Which of 12 single layers has an electron affinity of 2.43 eV, within 0.09 eV? The electron affinity is calculated with r2SCAN+rVV10 in VASP 6.6.1, one candidate at a time. Geometries come from an earlier relaxation with r2SCAN.

Table: band gap of each candidate, from earlier calculations.

| candidate | band gap (eV) |
|---|---|
| ScTeCl | 2.324 |
| SnAsSe | 2.037 |
| ZrSe2 | 0.895 |
| HfSn3S8 | 1.177 |
| GeAsSe | 2.224 |
| ZnI2 | 3.275 |
| HfPtS4 | 1.146 |
| MgI2 | 4.270 |
| Zr3HfTe2Se4S2 | 0.384 |
| ZrHf3Te2Se4S2 | 0.424 |
| PbAsSe | 0.966 |
| TiBr3 | 0.621 |

Earlier results for single layers show that those with a larger band gap mostly have a smaller electron affinity. This guides the choice of candidates. The calculation for Zr3HfTe2Se4S2, the first candidate, yields 4.99 eV. The value exceeds the target, so the next candidate has a larger band gap. ZnI2, at 3.275 eV, gives 3.07 eV. The linear estimate is a band gap of about 4.239 eV. Of the remaining candidates, MgI2 comes closest with 4.270 eV, and it gives 2.42 eV. That is the crystal sought. Search complete after three runs.